**Controlling the density of B2PN (P3m1) with the share of P replaced by As**

For B2PN (P3m1), we look for the share of P replaced by As that brings the density to 3.649 g/cm³, allowing a tolerance of 0.070 g/cm³. Each run is a PET-OMat-S calculation in UPET. For this question, results are available only for 0, 33.3, 66.7 and 100 %.

We begin at 100 %, which gives 4.633 g/cm³.

Too high at the first, end-of-range setting. That leaves settings on one side only. The next, 33.3 %, gives 3.690 g/cm³. This value is close enough to the target, so the search is finished.